The question here is what pressure brings the volume per atom of MgZn4S5 (R3m) to 17.24 Å³, within 0.10 Å³. Runs with PET-MAD-S 1.6 in UPET are used to find it. The settings covered by the runs are 0, 4, 8 and 16 GPa. No other settings can be checked with this data.

At 0 GPa, the first calculation gives 20.16 Å³. At this point the value is too high. The search continues on the side given by the fact that pressure lowers the volume per atom, which leads to 4 GPa and a result of 19.17 Å³. Following a straight line through the two most recent runs, the target would be met at roughly 11.8 GPa. At 8 GPa, the nearest setting, the result is 18.38 Å³. A linear estimate from the last two runs gives about 13.8 GPa. The next run is therefore at 16 GPa, the nearest available setting, and the result is 17.19 Å³. Since this falls within the tolerance, the search is complete.